### Candidates among crystals of two elements for a required mean nearest-neighbour distance

Calculations with MACE-MPA-0 in MACE 0.3.16 were performed for one candidate at a time, in order to identify among 9 crystals of two elements one whose mean nearest-neighbour distance is 2.9278 Å, within 0.0300 Å. The mean atomic mass of each candidate is already known and is listed below.

```
candidate,structure,mean atomic mass (u)
TaSi,Pnma,104.5
Li3N,P6/mmm,8.7
Ta2Mo3,C2/m,129.9
VPd3,I4/mmm,92.6
Ba4Sb3,I-43d,130.7
Cr5Mo3,P4/mmm,68.5
EuGe2,P6/mmm,99.1
HfBe5,P6/mmm,37.3
Ti3Nb,Fm-3m,59.1
```

In the search, use was made of the tendency, seen in earlier results for crystals of two elements, of a higher mean atomic mass to go mostly with a larger mean nearest-neighbour distance.

The first candidate is HfBe5, whose mean nearest-neighbour distance was calculated as 2.2388 Å.

This result is too low, so a candidate with a higher mean atomic mass was taken next: TaSi, with a mean atomic mass of 104.5 u. It gave 2.4934 Å.

Too low a result led to the choice of a crystal with a higher mean atomic mass, namely Ba4Sb3 (130.7 u), which yielded 3.5284 Å.

Drawing a straight line through the last two results gives a mean atomic mass of about 115.5 u. Calculation of Ta2Mo3, the nearest remaining candidate at 129.9 u, yielded 2.7195 Å.

The search was concluded without a match. On the basis of the results obtained and the rule by which the search was guided, the sought crystal would be expected to have a mean atomic mass between 129.9 u and 130.7 u, but none of the remaining untried candidates falls in that range. The closest value found was that of Ta2Mo3, at 2.7195 Å.